# Selecting from crystals of space group P4/mmm by elastic constant C11

Runs with revPBE in SIESTA are used to find a crystal with an elastic constant C11 of 185.20 GPa, within 20.00 GPa. There are 11 crystals of space group P4/mmm to choose from, and they are calculated one at a time. Earlier calculations give the mean nearest-neighbour distance for every candidate. They are listed below.

| candidate | mean nearest-neighbour distance (Å) |
|---|---|
| Ba2TiPbO6 | 2.222 |
| ZrTiC2 | 2.276 |
| Al2Pt | 2.603 |
| TiWC2 | 2.171 |
| Al2Ru | 2.564 |
| Al2Ir | 2.573 |
| TiTaC2 | 2.211 |
| CrWO6 | 1.854 |
| NbSF2 | 2.137 |
| CsHg4As3 | 2.927 |
| Al2NiCu | 2.533 |

Among crystals of space group P4/mmm, a larger mean nearest-neighbour distance mostly goes with a lower elastic constant C11. The search uses this to pick candidates.

CrWO6 is calculated first. It gives 524.92 GPa. Too high a value calls for a larger mean nearest-neighbour distance. The next candidate is Al2NiCu, at 2.533 Å. The result is 176.43 GPa. This is within the tolerance. This crystal is the one sought.